# Selecting from crystals that contain antimony a crystal with a chosen minimum direct gap

Here the search runs over 14 crystals that contain antimony. The aim is a minimum direct gap of 4.1 eV, within 0.2 eV, and each candidate is calculated separately with mBJ in VASP. All crystal structures were first relaxed with a different method, namely PBE, and then used in these calculations. The table below gives the mean atomic mass of each candidate, which is known beforehand.

| candidate | structure | mean atomic mass (u) |
|---|---|---|
| InSbTe3 | Cc | 124 |
| Ga4SbAs3 | Amm2 | 78 |
| Li2BiSbO4 | Pmma | 51 |
| Sn4BiSb3O14 | R-3m | 58 |
| AlGaSbAs | Pmm2 | 73 |
| Al4GaSbP4 | Cm | 42 |
| Ga3SbAs2 | P3m1 | 80 |
| GaInSb2 | P-4m2 | 107 |
| Li2NbSbO6 | R3 | 32 |
| PbSbPO6 | P312 | 51 |
| Na2Sb2SeO3 | Imm2 | 52 |
| Ga4SbAs2P | Pm | 73 |
| Ga6SbAs4P | R3 | 73 |
| KSbO3 | R-3 | 42 |

The choice is guided by what earlier results show for crystals that contain antimony: a higher mean atomic mass usually comes with a smaller minimum direct gap.

For Ga3SbAs2, the first candidate, the calculation gives a minimum direct gap of 0.2 eV. The result lies below the target. We therefore turn to a crystal with a lower mean atomic mass, namely Li2NbSbO6 (32 u), and obtain 4.1 eV. The result meets the target of 4.1 eV within the tolerance, and this crystal is the one sought.